We search 15 crystals that contain boron for one with a formation energy of -0.629 eV/atom, give or take 0.090 eV/atom, running PBE in Quantum ESPRESSO for one candidate at a time.

For each candidate, the mean nearest-neighbour distance is already known from earlier calculations. The table collects these values.

```
candidate   structure  mean nearest-neighbour distance (Å)
LaBO3          P2_1/m                                 1.59
AlInB2N4         P3m1                                 1.69
W2B              Pbcn                                 2.15
AlBN2            P3m1                                 1.65
Al2B3PN4         Imm2                                 1.76
FeCoB            Fmmm                                 2.13
LaNiBN         P4/nmm                                 1.90
Sc2InBN4         P3m1                                 1.92
LaIn3B4O12        R32                                 1.55
AlB3N4          P-43m                                 1.65
B6AsP2N3         P31m                                 1.71
Ca2HgB2O6        R-3m                                 1.68
YGa2B3N6         P3m1                                 1.72
B3SbAsP          P3m1                                 2.05
AlIn2BO6          R32                                 1.67
```

For crystals that contain boron, earlier results link a larger mean nearest-neighbour distance to a higher formation energy in most cases. That guides which candidate comes next.

W2B goes first, with a formation energy of -0.123 eV/atom. Above target, so a smaller mean nearest-neighbour distance is next: B3SbAsP (2.05 Å) gives 0.095 eV/atom. The result for B3SbAsP moves away from the target, against the rule of thumb. So the mean nearest-neighbour distance is not all that counts, and we continue. Since the value is too high, we try LaNiBN, which has a smaller mean nearest-neighbour distance (1.90 Å). Result: -0.941 eV/atom. From the last two results, a straight line places the target at a mean nearest-neighbour distance of about 1.95 Å. Sc2InBN4, with 1.92 Å, lies closest and yields -0.670 eV/atom. That matches -0.629 eV/atom, and the search ends with this crystal after four runs.